For Si3Ge3N8 (C2), the share of Si replaced by Hf that gives a lattice parameter b of 6.6608 Å, within 0.0200 Å, is sought with PET-MAD-S 1.6+D3(BJ) calculations in UPET 0.3.1. Available settings for runs: 0, 33.3, 66.7 and 100 %, and none in between.

At 0 %, the result is 6.6035 Å. The first run sat at the edge of the settings and fell short. Only one side is left to try. 66.7 % comes next and yields 7.0405 Å.

One side of the target is at 0 %, the other at 66.7 %. The run at 33.3 %, between them, gives 6.6479 Å. That is close enough to 6.6608 Å, within tolerance, so no further run is made.

All runs, in the order made:

```
share replaced (%)   b (Å)
0                   6.6035
66.7                7.0405
33.3                6.6479
```